Tuning the volume per atom of TiTaNbN3 (P3m1) by pressure

The aim is to find the pressure at which the volume per atom of TiTaNbN3 (P3m1) reaches 9.828 Å³, within 0.030 Å³. Calculations with PBEsol in Quantum ESPRESSO are used to answer this. Calculations are available only at 0, 5, 10 and 20 GPa, so the question can be answered only for these settings.

Starting at 0 GPa, the calculation returns 10.097 Å³. It is known that pressure lowers the volume per atom. With the current value too high, the search therefore continues at 5 GPa, where the result is 9.948 Å³.

A straight line through the last two runs reaches the target at about 9.0 GPa. The nearest available setting is 10 GPa, which gives 9.810 Å³. That value is acceptable, and the search is complete.